### Finding the biaxial strain in the (0001) plane for a target mean nearest-neighbour distance in CrAgTeSe (R3m)

We look for the biaxial strain in the (0001) plane at which CrAgTeSe (R3m) has a mean nearest-neighbour distance of 2.649 Å. A deviation of up to 0.002 Å is accepted. The calculations use SevenNet-0 in SevenNet 0.13.0. The only settings that can be computed are -1.5, 0, +1.5 and +3 %.

The search starts at +3 %. The result is 2.697 Å. The current value is too high. From physics, stretching a crystal usually moves its atoms apart. The search therefore moves to 0 %. This run gives 2.663 Å. A linear estimate from the last two runs puts the target near -1.2 %. The closest setting that can be used is -1.5 %. The run there gives 2.649 Å. This value is close enough to 2.649 Å. The search ends after three runs.